## Searching crystals of space group F-43m that contain tin for a target volume per atom

We calculate the volume per atom of 15 crystals of space group F-43m that contain tin one after another, with PET-OMat-S in UPET, until one lands within 0.300 Å³ of 18.042 Å³.

The following list shows the mean atomic mass, known for all candidates.

<table>
<tr><th>candidate</th><th>mean atomic mass (u)</th></tr>
<tr><td>NiCuAuSn</td><td>109</td></tr>
<tr><td>MnAlCoSn</td><td>65</td></tr>
<tr><td>Li2AuSn</td><td>82</td></tr>
<tr><td>Ge5SnN8</td><td>42</td></tr>
<tr><td>MnAlNiSn</td><td>65</td></tr>
<tr><td>Ni2AuSn</td><td>108</td></tr>
<tr><td>MnFeCoSn</td><td>72</td></tr>
<tr><td>LiScAuSn</td><td>92</td></tr>
<tr><td>LiAgAuSn</td><td>108</td></tr>
<tr><td>Fe2CoSn</td><td>72</td></tr>
<tr><td>CuAgPtSn</td><td>121</td></tr>
<tr><td>Ge7Sn8C</td><td>92</td></tr>
<tr><td>LiMgPtSn</td><td>86</td></tr>
<tr><td>Au5Sn</td><td>184</td></tr>
<tr><td>MnInNiSn</td><td>87</td></tr>
</table>

The choice follows a trend seen in earlier results for crystals of space group F-43m that contain tin. Those with a higher mean atomic mass mostly have a larger volume per atom.

1. For LiMgPtSn, the first candidate, the calculation gives 17.041 Å³.
2. The value is too low. Next comes LiScAuSn, with a higher mean atomic mass of 92 u, and it gives 18.860 Å³.
3. Since the value is too high, we choose MnInNiSn, whose mean atomic mass is lower at 87 u. Its result is 18.366 Å³.

No candidate is left to try in the range that matters. The rule guiding the search, together with the results so far, puts the mean atomic mass of the wanted crystal between 86 u and 87 u. The closest value so far is 18.366 Å³, for MnInNiSn. The search ends here.